At which biaxial strain in the (0001) plane does the strain normal to the plane of Hf2CN (R-3m) reach 0.339 %, within 0.060 %? We answer this with PBEsol calculations in VASP. The calculations can be set up for the following settings and no others: -1, -0.5, +0.5 and +1 %.

The search begins at +1 %, with a result of -0.606 %. The value so far is too low. Since a crystal that is stretched in a plane usually gets thinner across it, the next run uses +0.5 %. It gives -0.304 %.

From the last two runs, a linear estimate gives roughly -0.56 %. The nearest setting is -0.5 %, with a result of 0.308 %. The deviation from the target of 0.339 % is within the tolerance, so no further runs are needed.